### AlN (zinc blende): longitudinal speed of sound against share of N replaced by P

At what share of N replaced by P does the longitudinal speed of sound of AlN (zinc blende) equal 8.06 km/s to within 0.06 km/s? This is determined by PET-OMat-S calculations in UPET. Only the settings 0, 25, 50, 75 and 100 % can be computed.

The first run, at 75 %, gives 8.26 km/s. Too high. With one point the direction is undetermined, so the next run is at 100 %: 7.95 km/s. Between the neighbouring settings 75 % and 100 % the result passes 8.06 km/s, yet both results lie outside the tolerance. The best available setting is 100 %, giving 7.95 km/s. A linear estimate puts the target at roughly 91 %.